Which of 10 crystals that contain silicon has a band gap of 4.560 eV, within 0.200 eV? To answer this, the band gap was calculated one candidate at a time using HSEsol in the unnamed code. For the structures, I used geometries that had been relaxed earlier with PBEsol.

Since the mean atomic mass is already available for every candidate, it is given in the following table.

| candidate | mean atomic mass (u) |
|---|---|
| SiGe5N8 (Pm) | 36 |
| YAlSi2O7 (C2) | 26 |
| Si3N4 (Fd-3m) | 20 |
| SiGe5N8 (I-4) | 36 |
| SiGe (wurtzite) | 50 |
| Si3N4 (P6_3/m) | 20 |
| Si3P4 (P31c) | 30 |
| LuYSi2O7 (C2) | 39 |
| Co2SiGe (P2_1) | 55 |
| SnSiO4 (P2) | 35 |

For crystals that contain silicon, earlier results indicate that a higher mean atomic mass usually goes together with a smaller band gap. This helped in deciding which candidate to try.

The first candidate is Si3P4, whose band gap comes out as 1.309 eV. As this is too low, a crystal with a lower mean atomic mass was needed, so Si3N4 (Fd-3m) (mean atomic mass of 20 u) came next and gave 4.659 eV. As this falls within the allowed deviation from 4.560 eV, this crystal is the one that was sought, and the search stopped here.